Biaxial strain in the (0001) plane as a means of setting the density of Cd2PI (R3m)

For Cd2PI (R3m), the biaxial strain in the (0001) plane is sought that yields a density of 5.094 g/cm³, with a tolerance of 0.010 g/cm³. Answers are obtained from PBEsol calculations carried out with VASP. The available runs are restricted to settings of -1.5, -0.75, 0, +0.75 and +1.5 %.

The search starts at 0 % and returns 5.147 g/cm³.

The current value is too high. As stretching a crystal usually lowers its density, the appropriate next setting is +1.5 %, for which the calculation returned 5.045 g/cm³.

A linear estimate based on the last two runs places the target near +0.78 %. The closest available setting is +0.75 %, which yields 5.095 g/cm³.

With this result inside the tolerance, the search is complete after three runs in total.